**GaP (zinc blende): which biaxial strain in the (111) plane gave the maximum zone-centre phonon frequency without LO shift we were after**

What we set out to find was the biaxial strain in the (111) plane that brought the maximum zone-centre phonon frequency without LO shift of GaP (zinc blende) to 379.56 cm⁻¹ within 1.00 cm⁻¹, using PBEsol calculations in Quantum ESPRESSO. Only the settings -3, -2, -1 and 0 % are admissible for the calculations.

We started at 0 % and got 357.20 cm⁻¹. That first run, at the outermost setting, gave a value that was too low. Nothing lay past it, so we went the other way to -1 %, and the result was 365.14 cm⁻¹. A straight line through the last two runs reached the target at about -2.8 %. The nearest setting available was -3 %, and it gave 380.08 cm⁻¹. So we had hit the target within the tolerance and stopped.

Here are all the runs we just went through, in the order we did them.

| strain (%) | max. phonon at Γ, no LO shift (cm⁻¹) |
|---|---|
| 0 | 357.20 |
| -1 | 365.14 |
| -3 | 380.08 |